### Searching crystals of four elements for a given electronic permittivity

Among 12 crystals of four elements, we seek an electronic permittivity of 5.186, allowing a deviation of 0.200. Calculations with PBE in Quantum ESPRESSO 7.5 proceed one candidate at a time.

Previous calculations provide the band gap of all candidates, and the following table summarizes them.

```
candidate   structure  band gap (eV)
CsRbZrCl6       F-43m            3.6
YAl2InN4        P-42m            1.3
Ba2IBrF2         P4mm            4.4
Cs2AgBiCl6      Fm-3m            1.8
Cd4P6ICl           C2            1.1
MgCdPb2O4          Pm            2.0
NaLiSc2F8        P2/m            6.0
Mg2Zn2SeS3       P3m1            1.8
K2CaC2O6         R-3m            4.4
RbNaHI           P4mm            3.3
LiMg6GaO8      P4/mmm            2.5
Ba2ZrTiO6        Amm2            2.8
```

The choice of the next candidate follows a trend seen in earlier results for crystals of four elements: a larger band gap mostly comes with a lower electronic permittivity.

The first candidate is Ba2IBrF2, and its electronic permittivity comes out as 3.365.

Too low a value calls for a smaller band gap. With 3.3 eV, RbNaHI fits, and its calculation yields 2.780.

Contrary to the rule of thumb, RbNaHI takes us further from the target. The band gap alone does not decide the outcome, and the search goes on. We are below the target and move to Mg2Zn2SeS3, whose band gap of 1.8 eV is smaller. This gives 5.201.

Here the result agrees with the target of 5.186, which identifies this crystal as the one sought.